At which biaxial strain in the (001) plane does the strain normal to the plane of FeNi6Os (C2/m) come to -1.46 %, within 0.30 %? This is found out here by a series of calculations with PBE, carried out in the unnamed code. For this question, the settings at which runs can be carried out are -3, -1.5, +1.5 and +3 %, and no others.

First, the calculation is run at +3 %, giving -2.86 %.

A value that is too low has been obtained. As a crystal that is stretched in a plane usually gets thinner across it, the next run is made at +1.5 %. This run yields -1.43 %. The target is therefore met within the tolerance, and the search ends here after two runs.